Picking a crystal by Young's modulus among crystals that contain phosphorus

Here's a search through 13 crystals that contain phosphorus for a Young's modulus of 82 GPa (tolerance 1 GPa). Each Young's modulus is a PET-OMat-S+D3(BJ) calculation in UPET 0.3.1, done one candidate at a time.

The table below lists the volume per atom of each candidate, as known from earlier calculations.

| candidate | structure | volume per atom (Å³) |
|---|---|---|
| AlB3P2N2 | Imm2 | 13.801 |
| AgSi2P3 | Imm2 | 19.007 |
| In4SbP3 | P-43m | 27.790 |
| AlInSbP | Cm | 26.930 |
| Cd2GeSnP4 | Aem2 | 23.796 |
| Al5Sb2P3 | I-4m2 | 23.461 |
| Al3In2AsP4 | R3m | 22.749 |
| MgCdPb2P4 | I-4 | 26.380 |
| Cd2Sn2AsP3 | C2 | 25.958 |
| GaIn4AsP4 | Cm | 24.926 |
| GaInP2 | P3m1 | 22.852 |
| Ga2In2Sb2AsP | Pm | 27.904 |
| Al2AsP | Pmn2_1 | 21.452 |

For crystals that contain phosphorus, earlier results suggest that those with a larger volume per atom mostly have a lower Young's modulus. That helps narrow down which candidate to try. First up: Ga2In2Sb2AsP, with a Young's modulus of 65 GPa. That's too low, so next is a crystal with a smaller volume per atom: Al5Sb2P3, at 23.461 Å³. It gives 90 GPa. Going by a straight line through the last two results, the target sits at roughly 24.883 Å³ in volume per atom. Next is GaIn4AsP4 (24.926 Å³), the closest match left, at 83 GPa. It's within the tolerance, so this is the one. Total: three runs.